For B2SbP (P-4m2), the aim is a change in volume per atom of −2.69 %, within 0.20 %, and the quantity to be varied is the pressure. The calculations were carried out at the PBEsol level in VASP 6.6.1. Calculations are, however, available only at 2, 4, 6 and 8 GPa, so the answer must be drawn from these settings alone.

At 8 GPa, the calculation yields −5.28 %. At the extreme setting tried first, the value came out too low. This leaves only the settings on one side of it, and of these 4 GPa is the next to be tried, yielding −2.82 %. This agrees with the target of −2.69 % to within the tolerance, and the search ends after two runs.